At which biaxial strain in the (10-10) plane does the density of MgCd2S3 (P6_3mc) reach 3.95 g/cm³, within 0.01 g/cm³? LDA calculations in CP2K are used to find out. Calculations are available only at -1, 0, +1 and +2 %.

A first calculation at 0 % returns 4.02 g/cm³.

The value so far is too high. Since stretching a crystal usually lowers its density, the next run uses +1 %, which gives 3.98 g/cm³.

A straight line through the last two results puts the target near +1.8 %. We run the nearest available setting, +2 %, and get 3.95 g/cm³.

The tolerance is met, and the search concludes.

Table of all runs in chronological order:

```
strain (%)  density (g/cm³)
0                      4.02
1                      3.98
2                      3.95
```